The aim was to find the share of Ge replaced by Si at which the band gap of Ge2N2O (Cmc2_1) came to 4.6 eV, within 0.2 eV. The runs used PBE in VASP. Only a fixed set of settings was available for the simulations: 0, 25, 50, 75 and 100 %.

A first calculation at 0 % yielded 2.6 eV.

An extreme setting opened the search and produced a value below the target. The next step therefore went the only way left, to 25 %, where the result was 3.1 eV.

Drawing a straight line through the two latest results suggested about 100 %. The nearest setting, 100 %, gave 4.9 eV.

Since 25 % and 100 % bracketed the target, 75 % was tried next and gave 4.1 eV.

No setting hit the mark. The neighbours 75 % and 100 % bracketed 4.6 eV, yet both missed by more than the tolerance allowed. Of the two, 100 % came closest, with 4.9 eV, and a straight line through both results crossed the target near 91 %.